Selecting by Young's modulus among crystals that contain manganese

My question here is which of 11 crystals that contain manganese reaches a Young's modulus of 392.97 GPa, with a tolerance of 9.00 GPa. I answered it by calculating candidates one after another with MACE-MPA-0 in MACE 0.3.16.

The table below gives the volume per atom for each candidate, as obtained in earlier calculations.

| candidate | volume per atom (Å³) |
|---|---|
| NbMnB4 (Pmmm) | 8.7 |
| MnRuP2 (Pmc2_1) | 12.4 |
| MnCr2AuO4 (C2/m) | 12.5 |
| MnNi3 (Cu3Au type) | 11.4 |
| MnCoTeSe (P3m1) | 18.7 |
| MnFeBi2O6 (R-3) | 12.6 |
| MnZnPd4 (P2_1/m) | 15.1 |
| MnFeNi5Pt (Immm) | 12.0 |
| MnFe3Co2 (P-3m1) | 11.5 |
| MnCdO2 (R3m) | 15.6 |
| KMnF3 (cubic perovskite) | 15.6 |

To choose among the candidates, I rely on a trend seen in earlier results for crystals that contain manganese: where the volume per atom is larger, the Young's modulus is mostly lower.

A first calculation, for MnFe3Co2, gives 219.90 GPa. This is too low, so I turned to a crystal with a smaller volume per atom: NbMnB4, whose volume per atom is 8.7 Å³. It gives 387.56 GPa. I stop here, since this crystal meets the target of 392.97 GPa.